**TiAl (WC type): finding the biaxial strain in the (0001) plane that gives the wanted volume per atom**

This entry records a search over biaxial strain in the (0001) plane for TiAl (WC type). The target is a volume per atom of 16.460 Å³, within 0.030 Å³, and each run is a PBE calculation in VASP. The available runs cover -1, 0, +1 and +2 % and nothing in between.

I start at 0 % and get 16.683 Å³. At this point the value was too high, and it is known that stretching a crystal usually gives it more volume. Following that, I tried −1 %, which gave 16.451 Å³. This result meets the target within the tolerance, and two runs were enough.